### Finding a target bulk modulus among crystals that contain zirconium

The question was which of 12 crystals that contain zirconium comes to a bulk modulus of 119.6 GPa, within 8.0 GPa. I calculated the bulk modulus one candidate at a time with PET-OMat-S in UPET 0.3.1. Each candidate's volume per atom was already available from earlier calculations, and the table below lists them.

```
candidate     structure  volume per atom (Å³)
Zr2Ti3N5           C2/m                 10.73
ZrPtSi2          Pmn2_1                 15.90
Zr3SiC4          P6_3mc                 14.28
ZrTa3Si4             Pm                 15.90
Sr3Zr3Co2Ni2         Cm                 23.76
ZrTi2CrN4          P2/m                 10.09
Zr4NiPd3Sn4       P-43m                 21.16
Zr5HfN6            Pmmm                 12.05
ZrNbSiGe           Pmm2                 17.74
Zr3TiCo4Sb4       P-43m                 18.48
ZrHfIn6            I4mm                 22.93
LaZrGa2Pb2         Amm2                 25.77
```

Among crystals that contain zirconium, a larger volume per atom has mostly gone with a lower bulk modulus in earlier results, which helped decide which candidate to try.

The first candidate was ZrTi2CrN4, with a bulk modulus of 250.4 GPa. Since the result was above the target, I moved to Zr3TiCo4Sb4, with a larger volume per atom of 18.48 Å³, and got 133.5 GPa. From a straight line through the last two results I estimated a volume per atom of about 19.48 Å³, and Zr4NiPd3Sn4, at 21.16 Å³, was the closest one still untried. Its result was 117.3 GPa. This is therefore the crystal the search was meant to find, reached after three runs.